Which of 10 films that contain lead has an electron affinity of 2.808 eV, within 0.070 eV? The electron affinity is calculated with PBE in GPAW, one candidate at a time. The structures used here had been relaxed with PBEsol in a previous step. Values of the band gap for all candidates were available from earlier calculations and are collected below.

```
candidate          crystal structure    film  band gap (eV)
ZnPbS2(010)                       Cm   3.7 Å           2.56
SnPbSeS(11-20)                   R3m   8.4 Å           0.93
SnPbTe2(11-20)                  R-3m   9.0 Å           0.63
PbO2(100)                       Pbcn  10.1 Å           0.18
Pb3TeSe2(010)                 P2_1/m   8.8 Å           0.93
Sn2PbTe2Se(11-20)               P3m1   8.8 Å           0.70
CaPbS2(11-20)                   R-3m   8.1 Å           1.90
SiGe2Pb(11-20)                   R3m   4.2 Å           0.36
SnPb3Te2Se2(100)                C2/m  14.4 Å           0.32
CaPbF4(010)                   P2_1/m   7.5 Å           4.71
```

Since earlier results for films that contain lead mostly pair a larger band gap with a smaller electron affinity, the candidates are chosen accordingly.

The search begins with CaPbF4(010). Its electron affinity is 1.874 eV. Being below the target, this calls for a smaller band gap. ZnPbS2(010), at 2.56 eV, gives 2.847 eV. The crystal matches the target value 2.808 eV within the tolerance, which ends the search.